## Selecting from crystals of space group C2 that contain phosphorus a crystal with a required shear modulus

Out of 14 crystals of space group C2 that contain phosphorus, I looked for one with a shear modulus of 31.2 GPa, within 3.0 GPa. Each candidate was calculated in turn using PET-OMAD-S in UPET. The formation energy of each candidate is already known from earlier calculations and is listed in the table below.

| candidate | formation energy (eV/atom) |
|---|---|
| TaNb2P3 | −1.079 |
| AlIn4SbAs2P2 | −0.214 |
| CdHgAs2P2 | 0.010 |
| Nb3AsP2 | −0.975 |
| Al3Ga6In2SbP12 | −0.302 |
| AlIn4As3P2 | −0.255 |
| Nb4AsP3 | −1.002 |
| Ta4AsP3 | −0.912 |
| Al4GaInAs2P4 | −0.435 |
| Mg2Ge2SbAs2P | −0.190 |
| Cd2As3P | −0.048 |
| Ta2Nb2AsP3 | −0.959 |
| Cd2SiGeAs2P2 | −0.109 |
| Zn4SiSn3P8 | −0.206 |

Among crystals of space group C2 that contain phosphorus, previous results show that the shear modulus is mostly lower where the formation energy is higher, so the choice was guided by the formation energy.

The search started with CdHgAs2P2, giving a shear modulus of 19.8 GPa.

As this is too low, a crystal with a lower formation energy was needed, and Cd2SiGeAs2P2, at −0.109 eV/atom, gives 31.8 GPa.

Since this is within the tolerance, the search ended here with the crystal that was being looked for, having needed two runs.